## The thickness of a film with (010) faces that gives Ta2WCN2 (Amm2) a chosen density of states near the Fermi level

At which thickness of a film with (010) faces does the density of states near the Fermi level of Ta2WCN2 (Amm2) reach 0.32 states/eV per atom? A deviation of 0.03 states/eV per atom is allowed. The runs use PBEsol in SIESTA 5.4.2. The settings at which a calculation may be performed are restricted to 4.4, 8.8, 13.2 and 17.5 Å.

The first result is 0.25 states/eV per atom. It comes from the run at 17.5 Å. The first value was too low. It came from a setting at the end of the range. Every other setting lies on the same side. We try 8.8 Å and get 0.46 states/eV per atom. The results at 8.8 Å and 17.5 Å bracket the target. A run at 13.2 Å lies in between. It gives 0.32 states/eV per atom. This result is within the tolerance. In total the search used three runs.

The table shows each run in turn. The first row is the first run made.

```
thickness (Å),DOS within 0.2 eV of the Fermi level (states/eV per atom)
17.5,0.25
8.8,0.46
13.2,0.32
```